**Screening of films with (100) faces for a target surface energy**

Sought: which of 11 films with (100) faces has a surface energy of 3.18 J/m², within 0.10 J/m². The surface energy is calculated with PBE in GPAW, one candidate at a time. Earlier calculations give the following values of mean nearest-neighbour distance for the candidates.

```
candidate	crystal structure	film	mean nearest-neighbour distance (Å)
Nb2As3P(100)	C2/m	13.8 Å	2.63
TaNbC2(100)	C2/m	6.3 Å	2.13
WMoSi4(100)	C2/m	3.9 Å	2.51
Nb2GeSe(100)	Imm2	3.4 Å	2.58
PtSi(100)	Pnma	8.5 Å	2.41
Na5I2Cl3(100)	C2/m	18.4 Å	2.83
LiAg3Cl4(100)	C2/m	19.1 Å	2.62
CoNiSiGe(100)	P2_1	9.1 Å	2.34
VAl3(100)	I4/mmm	9.4 Å	2.66
MgMnGe(100)	P4/nmm	5.8 Å	2.56
FeW2B2(100)	Immm	7.9 Å	2.08
```

Among films with (100) faces, a larger mean nearest-neighbour distance has mostly gone with a lower surface energy in earlier results. The choice is guided by this.

Na5I2Cl3(100) is calculated first. Its surface energy comes out as 0.22 J/m². Below target, so the next candidate has a smaller mean nearest-neighbour distance: TaNbC2(100) at 2.13 Å, giving 3.17 J/m². The target of 3.18 J/m² is met by this crystal. The search is complete after two runs.